### How the biaxial strain in the (001) plane controls the strain normal to the plane of ZnGeN2 (Pna2_1)

Using CP2K 2026.2 and PBE+D3, we look for the biaxial strain in the (001) plane at which the calculated strain normal to the plane of ZnGeN2 (Pna2_1) equals -0.417 %, allowing a deviation of 0.090 %. Only -2, -1, +1 and +2 % are available as settings for the runs, and any answer must be chosen from among them.

The first calculation, at -2 %, yields 0.895 %. Since the value is too high and a crystal that is stretched in a plane usually gets thinner across it, there is no need to test settings on the other side. The next run, at +1 %, produces -0.417 %. That is close enough to the target of -0.417 %, and the search stops after two runs.